**Finding a crystal with a target minimum direct gap among crystals with the rutile structure**

Suppose we need a minimum direct gap of 5.847 eV, within 0.200 eV, and have 12 crystals with the rutile structure to choose from. Using HSE06@PBE in GPAW 26.7.0, we calculate the minimum direct gap of one candidate after another. Before these calculations, the structures had been relaxed with a different method, r2SCAN.

This table lists the known mean atomic mass of each candidate.

```
candidate	mean atomic mass (u)
MgF2	20.8
PbBr2	122.3
MgCl2	31.7
HfO2	70.2
SnBr2	92.8
SiO2	20.0
PbCl2	92.7
CaH2	14.0
CaBr2	66.6
CaF2	26.0
CaCl2	37.0
SrBr2	82.5
```

In earlier results for crystals with the rutile structure, the minimum direct gap mostly falls as the mean atomic mass rises, so a higher mean atomic mass points to a smaller minimum direct gap. This guides our choice.

First comes CaF2: 9.030 eV.

To come down, we choose SrBr2, whose mean atomic mass is higher, at 82.5 u. Its result is 5.557 eV.

A linear estimate from the last two results points to a mean atomic mass near 77.8 u. The closest remaining candidate is HfO2, at 70.2 u, which gives 5.822 eV.

So this is the crystal we wanted, found after three runs.